Search over share of La replaced by Y for a prescribed maximum zone-centre vibration frequency of LaCuO2 (R-3m)

This section describes a search for the share of La replaced by Y at which the calculated maximum zone-centre vibration frequency of LaCuO2 (R-3m) equals 663.2 cm⁻¹ within 1.0 cm⁻¹. All runs used r2SCAN as implemented in the unnamed plane-wave code. Runs are available at 0, 33.3, 66.7 and 100 % and at no other settings.

The initial setting of 100 % results in 679.4 cm⁻¹. Since the first run was made at an extreme setting and the value obtained was too high, the remaining settings all lie on one side. Of these, 33.3 % is the next, and it gives 663.5 cm⁻¹. This lies within the tolerance, and the search ends here.